The question is simple: for which share of Sb replaced by Bi does the lattice parameter a of Li3Sb (Fm-3m) come to 4.6408 Å, within a margin of 0.0060 Å? Calculations with PBEsol in GPAW supply the answer. The calculations can only be run at a fixed set of settings, however: 0, 33.3, 66.7 and 100 %.

Starting at 0 %, we obtain 4.6037 Å. The search began at an extreme setting, and the result came out too low. That leaves settings on one side only. Trying 33.3 % next gives 4.6422 Å. Close enough to the target of 4.6408 Å, that result ends the search.